Tuning the mean nearest-neighbour distance of Ti4CoIr7 (C2/m) through the pressure

To find the pressure at which Ti4CoIr7 (C2/m) attains a mean nearest-neighbour distance of 2.605 Å, within 0.002 Å, we performed a series of MACE-MPA-0 calculations with MACE. Since runs are possible only at 0, 2.5, 5 and 10 GPa, the answer is restricted to these values.

We began at 0 GPa, where the calculation yields 2.617 Å. It is known that pressure usually brings the atoms closer together. As the current result was too high, this pointed to 5 GPa as the next setting, and the run there gave 2.600 Å. The straight line defined by the last two results crosses the target at approximately 3.5 GPa, so the next run was made at 2.5 GPa, the nearest available setting. It yields 2.608 Å. The target of 2.605 Å falls between the results obtained at 2.5 GPa and 5 GPa, which are neighbours among the available settings. Neither result is within the tolerance, however, and the search therefore found no setting. The closest is 2.5 GPa, which gave 2.608 Å, while linear interpolation puts the crossing at about 3.4 GPa.

All calculations referred to in the preceding paragraphs are gathered in the table below, listed chronologically.

```
pressure (GPa)  mean nearest-neighbour distance (Å)
0                                             2.617
5                                             2.600
2.5                                           2.608
```